# Finding the biaxial strain in the (0001) plane that gives NaNbO3 (R-3) the wanted static permittivity

Calculations with the unnamed code at the PBEsol level are employed to determine the biaxial strain in the (0001) plane at which the static permittivity of NaNbO3 (R-3) equals 15.4 within 0.1. Only the settings -2, -1, 0, +1 and +2 % are accessible to the calculations, which restricts the comparison to these points.

At 0 %, the initial calculation yields 14.5. The first value undershoots, and to learn which way to proceed a run at +2 % is added, which gives 15.4. This value is within the tolerance of the target, so no further runs were needed, and the search was complete after two runs.